We look for the biaxial strain in the (001) plane that gives ScIn3 (Cu3Au type) a Fermi velocity of 5.970 ×10⁵ m/s, within 0.010 ×10⁵ m/s. Each run is a PBEsol calculation in VASP. Runs were possible at a fixed set of settings only. These were -2, -1, 0, +1 and +2 %.

The search begins at 0 %, with a result of 5.948 ×10⁵ m/s. That is too low. One run does not show which way to go, so we try -1 %. It gives 5.872 ×10⁵ m/s.

The value moved away from the target. The next run is at +1 %, in the other direction. The result is 5.975 ×10⁵ m/s. That is within the tolerance, and the search ends.